MoN (WC type): setting the mean nearest-neighbour distance by thickness of a film with (11-20) faces

Target: a mean nearest-neighbour distance of 2.101 Å for MoN (WC type), within 0.002 Å. The setting varied is thickness of a film with (11-20) faces, and each run uses PBEsol in Quantum ESPRESSO. Calculations are restricted to 5.7, 7.1, 8.5 and 10 Å, with no values in between.

A first run at 8.5 Å yields 2.104 Å. Too high, but a single run cannot show which way to go. A second run at 10 Å gives 2.116 Å. The last step went the wrong way, so the next run is at 7.1 Å, on the other side. It gives 2.100 Å. The result is close enough to the target, and no further runs are needed.